Which of 11 crystals of three elements has a mean nearest-neighbour distance of 2.15 Å, within 0.03 Å? The mean nearest-neighbour distance is calculated for one candidate at a time with rev-vdW-DF2 in CP2K 2026.2.

For all candidates, the mean atomic mass is available before the search begins. The values are as follows.

| candidate | structure | mean atomic mass (u) |
|---|---|---|
| InPt2P | Pmn2_1 | 133.99 |
| TaV2N3 | P-6m2 | 54.14 |
| BaPdAs | P-6m2 | 106.22 |
| Pd3P2S8 | P-3m1 | 49.05 |
| ZrHfO4 | C2/c | 55.62 |
| TaPtSe4 | C2/m | 115.32 |
| GaInN2 | I-42d | 53.14 |
| HfNbC2 | P4/mmm | 73.85 |
| Ti4C3N | Pm-3m | 30.19 |
| GeSnSe2 | R3m | 87.32 |
| Cs3RbF4 | Im-3m | 70.02 |

In earlier results for crystals of three elements, the mean nearest-neighbour distance mostly rises with the mean atomic mass, so that a higher mean atomic mass goes with a larger mean nearest-neighbour distance. The candidates are chosen accordingly.

For the first candidate, HfNbC2, the calculation gives 2.27 Å. The last result exceeds the target, so Cs3RbF4 is calculated next, with a lower mean atomic mass of 70.02 u. It gives 3.11 Å. Contrary to the rule of thumb, Cs3RbF4 lies further from the target than the previous candidate. This shows that the mean atomic mass is not the only factor, and the search goes on. To bring the value down, the next candidate should have a lower mean atomic mass. The choice is Ti4C3N, at 30.19 u, which gives 2.15 Å. With this result inside the tolerance, the crystal is identified, and the workflow stops after three runs.